### Looking through crystals of space group R-3 that contain selenium for a given formation energy

We're looking among 9 crystals of space group R-3 that contain selenium for one with a formation energy of -0.39 eV/atom, give or take 0.03 eV/atom. Each candidate is calculated with PBE+D3(BJ) in VASP, one after the other.

The table below lists the mean nearest-neighbour distance for every candidate, taken from earlier calculations.

\begin{tabular}{lr}
\hline
candidate & mean nearest-neighbour distance (Å) \\
\hline
TiPSe3 & 2.3291 \\
CaSbSe3 & 2.6036 \\
SrSbSe3 & 2.6369 \\
BeSbSe3 & 2.4545 \\
MgSbSe3 & 2.5631 \\
Pt2SnSe6 & 2.5505 \\
PtSn2Se6 & 2.5712 \\
Zr2HfSe6 & 2.6702 \\
MgSe3N & 2.0451 \\
\hline
\end{tabular}

Earlier results for crystals of space group R-3 that contain selenium show that those with a larger mean nearest-neighbour distance mostly have a lower formation energy. That gives us a way to choose the next candidate. The first candidate is MgSbSe3, which gives -0.48 eV/atom. The value is below the target, so we move to Pt2SnSe6, with its smaller mean nearest-neighbour distance of 2.5505 Å. It gives -0.39 eV/atom. This result falls within the tolerance, which makes this crystal the one being looked for.